Exercise: at which biaxial strain in the (001) plane does the Fermi velocity of TaNbRu2 (P4/mmm) reach 3.5 ×10⁵ m/s, within 0.1 ×10⁵ m/s? We answer this with calculations using PBE in CP2K 2026.2. The atomic positions and cells had already been relaxed with PBEsol. The allowed settings are 0, +0.75, +1.5 and +2.25 %. We cannot run a calculation at any other setting.

Start with 0 %. The calculation returns 4.0 ×10⁵ m/s. Since the first run sits at the end of the range and gives a value that is too high, only one direction is open. We try +0.75 %. This gives 3.9 ×10⁵ m/s. Right direction, not far enough. Next is +1.5 %, which gives 3.7 ×10⁵ m/s. Fit a straight line to the last two points. The target falls at about +2.25 %. So the next run is at +2.25 %. It gives 3.4 ×10⁵ m/s. This is within the tolerance, so the search ends.